I want the mean nearest-neighbour distance of Rh3Si2 (P-3m1) to come to 2.393 Å, within 0.001 Å, and I search for the thickness of a film with (0001) faces that achieves this with PBEsol calculations in GPAW 26.7.0. For this exercise, runs are possible at 5, 10.1, 15.1 and 20.2 Å only.

My first run, at 5 Å, gives 2.388 Å. Because the first setting was already the last one available in its direction, a value that is too low leaves me with one side to search. I pick 10.1 Å and obtain 2.393 Å. That is close enough to 2.393 Å, and the search ends.